We want the mean nearest-neighbour distance of NbPSe (Immm) to be 2.4869 Å, within 0.0020 Å. The question is which share of Se replaced by S gives this. Calculations with PBEsol in GPAW answer it. Only the following settings can be computed: 0, 25, 50, 75 and 100 %.

We start at 0 %. The result is 2.5075 Å.
Since the first run sits at the end of the range and gives a value that is too high, only one direction is open. We try 50 %. This gives 2.4816 Å.
Now the target is bracketed by 0 % and 50 %. A run at 25 % gives 2.4871 Å.
This is within the tolerance, so the search ends.